**Target volume per atom of LaNbO4 (I4_1/a): search over pressure**

For LaNbO4 (I4_1/a), the pressure is to be found at which the volume per atom equals 13.393 Å³ to within 0.050 Å³. The question is answered by calculations with PBE, using the unnamed code. No settings other than 0, 3, 6 and 9 GPa were considered in the calculations.

The first run, at 0 GPa, gives 14.435 Å³. The next run used 3 GPa, which gave 14.057 Å³. This setting was chosen on the side indicated by physics, since pressure lowers the volume per atom and the preceding value was too high. A straight line through the last two runs reaches the target at about 8.3 GPa. The nearest available setting is 9 GPa, which gives 13.414 Å³. The deviation from the target is within the tolerance. The search was therefore closed.

The runs are summarized in the following table in the order in which they were made.

| pressure (GPa) | volume per atom (Å³) |
|---|---|
| 0 | 14.435 |
| 3 | 14.057 |
| 9 | 13.414 |